### A search among crystals of space group Pnnm for a given volume per atom

This search looks among 14 crystals of space group Pnnm for one with a volume per atom of 9.6 Å³, within 1.0 Å³. Candidates are calculated one by one with PBE in the unnamed code. The table below gives the mean atomic mass of each candidate, which is already known.

| candidate | mean atomic mass (u) |
|---|---|
| Si2Se | 45.05 |
| ReBi2 | 201.39 |
| PdCl4 | 49.64 |
| Al2H | 18.32 |
| V2O | 39.29 |
| BBi2 | 142.92 |
| Ge2Sb | 89.01 |
| SiN | 21.05 |
| Ga2S | 57.17 |
| KMo2 | 77.00 |
| AgO2 | 46.62 |
| Sr2I | 100.71 |
| Sr2W | 119.69 |
| B2P | 17.53 |

For crystals of space group Pnnm, earlier results link the mean atomic mass and the volume per atom. A higher mean atomic mass mostly means a larger volume per atom. The choice of candidates follows this rule.

For KMo2, the first candidate, the calculated volume per atom is 21.3 Å³. This is too high, so the next candidate has a lower mean atomic mass: Al2H, with 18.32 u. It gives 12.0 Å³. The value exceeds the target. B2P, whose mean atomic mass is lower at 17.53 u, is calculated next. It gives 10.1 Å³. This crystal meets the target. The search took three runs.